### Finding a crystal with a given maximum zone-centre phonon frequency without LO shift among crystals that contain zinc

This record follows a search through 11 crystals that contain zinc for a maximum zone-centre phonon frequency without LO shift of 305 cm⁻¹, within 20 cm⁻¹. Each candidate is calculated in turn with SevenNet-l3i5, using SevenNet 0.13.0.

For each candidate, the bulk modulus from earlier calculations is as follows.

```
candidate     structure  bulk modulus (GPa)
Zn2CdNiO4            Cm                95.2
Mn3Zn2Au          P-3m1               110.5
ZnPd6BBi            P-6               139.5
ZnCr4SiC2         P-6m2               183.5
Mn3Zn4Ni           Cmmm               124.5
ZnCr4GeC2         P-6m2               150.1
Zn3Cd2Te3Se2         Cm                44.0
Mg2ZnGeO4          P4mm                40.5
HfZnIn2O6         P-6m2               146.5
BaZn4Si3         P4/mmm                57.8
HfZn2SiO6            R3               134.2
```

For crystals that contain zinc, earlier results suggest that a higher bulk modulus usually comes with a higher maximum zone-centre phonon frequency without LO shift, and the search follows this.

For the first candidate, HfZnIn2O6, the maximum zone-centre phonon frequency without LO shift comes out as 684 cm⁻¹.

Since the result exceeds the target, the next choice is Zn3Cd2Te3Se2, whose bulk modulus of 44.0 GPa is lower. It yields 192 cm⁻¹.

A linear estimate from the last two results points to a bulk modulus of about 67.5 GPa. The closest candidate left is BaZn4Si3, at 57.8 GPa. It gives 307 cm⁻¹.

The search therefore ends with this crystal.